Choice of biaxial strain in the (001) plane for a target density in TiMo (Cmmm)

We look for the biaxial strain in the (001) plane at which TiMo (Cmmm) has a density of 8.05 g/cm³, within 0.01 g/cm³. The runs use LDA in VASP 6.6.1. Runs can be carried out at -1.5, -0.75, 0, +0.75 and +1.5 % and at no other setting.

First run: +0.75 %, result 7.90 g/cm³.

With the value too low, the next setting is chosen on the side indicated by physics: stretching a crystal usually lowers its density. This gives 0 %, with the result 7.96 g/cm³.

Right direction, too short a step. The next run, at −1.5 %, gives 8.06 g/cm³.

The tolerance is met, so no further run is needed.